Searching over the biaxial strain in the (001) plane for a target volume per atom in K3TeF (Pm-3m)

The task is to find the biaxial strain in the (001) plane at which K3TeF (Pm-3m) has a volume per atom of 29.5 Å³, allowing a deviation of 0.1 Å³. To do so, we perform calculations with PET-OMat-S in UPET. In the present case, a calculation can be run at -2.4, -1.2, 0, +1.2 and +2.4 % only.

The first run, at 0 %, gives 30.3 Å³. The value so far is too high. We know that stretching a crystal usually gives it more volume, so the next setting to try is -2.4 %. It gives 29.2 Å³. Assuming a straight line through the two most recent points, we expect the target at about -1.7 %. The run at -1.2 %, the nearest available setting, gives 29.7 Å³. The results for -2.4 % and -1.2 % bracket the target of 29.5 Å³, and there is no setting between them. Neither result lies within the tolerance. The best we can report is -1.2 %, which gives 29.7 Å³, together with a linear estimate of about -1.7 % for the setting that would meet the target.